The task is to find, among 10 crystals that contain antimony, one with a band gap of 0.44 eV (within 0.04 eV). Candidates are calculated one by one using r2SCAN+D4 in VASP 6.6.1. Relaxation of the structures was done separately, with PBEsol. The mean atomic mass of each candidate is known in advance and listed here.

```
candidate   structure  mean atomic mass (u)
In2SbN          P-4m2                 91.35
Mg3Sb2          P-3m1                 63.29
AlGaBiSb         P3m1                106.86
InAlSb2          P3m1                 96.33
InAuSb2          P3m1                138.83
AlIn2SbAs2       Imm2                 88.04
AlGa4Sb5          R3m                 91.47
Rb3Sb        P6_3/mmc                 94.54
In3SbAsP         P3m1                 95.35
In3SbO6            R3                 56.22
```

Earlier results for crystals that contain antimony show that those with a higher mean atomic mass mostly have a smaller band gap. We use this to choose the next candidate.

1. We start with In2SbN and get 0.00 eV.
2. That is below the target. A crystal with a lower mean atomic mass should help, so Mg3Sb2 (63.29 u) is next, giving 0.51 eV.
3. The last result sits above the target. Next comes AlIn2SbAs2, with its higher mean atomic mass of 88.04 u, and it gives 0.45 eV.

This is the crystal we were looking for, so the search stops here.